### Pressure and the c-axis lattice thermal conductivity at 300 K of GeC (wurtzite)

The task is to find the pressure at which GeC (wurtzite) has a c-axis lattice thermal conductivity at 300 K of 246.93 W/(m K), to within 2.00 W/(m K). Calculations with PET-OMAD-S+D3(BJ), run in UPET, are used for this. The admissible settings are 0, 1.5, 3 and 4.5 GPa, and no values between them are computed.

We begin at 0 GPa, which yields 242.91 W/(m K). Since the first run sat at the end of the available range and fell short of the target, the remaining candidates all lie on one side. 3 GPa is taken next and yields 262.25 W/(m K). With the target enclosed by the runs at 0 GPa and 3 GPa, we run at 1.5 GPa, which lies between them, and obtain 252.90 W/(m K). The target of 246.93 W/(m K) falls between the results of two adjacent settings, 0 GPa and 1.5 GPa. Both miss the tolerance. The nearer result belongs to 0 GPa and is 242.91 W/(m K). On a straight line between the two results, the target is reached at about 0.6 GPa.